MACE-MPA-0 calculations in MACE are used to find at which thickness of a film with (10-10) faces the mean nearest-neighbour distance of InTe (NiAs type) equals 3.0774 Å, within 0.0040 Å. Calculations can be carried out only at the following settings: 3.7, 7.5, 11.2 and 15 Å.

The first run, at 15 Å, gives 3.1048 Å. With the first run at the end of the available range and its result too high, all remaining candidates lie on one side. 7.5 Å is tried next and gives 3.0759 Å. Here the result falls within the tolerance, which concludes the search.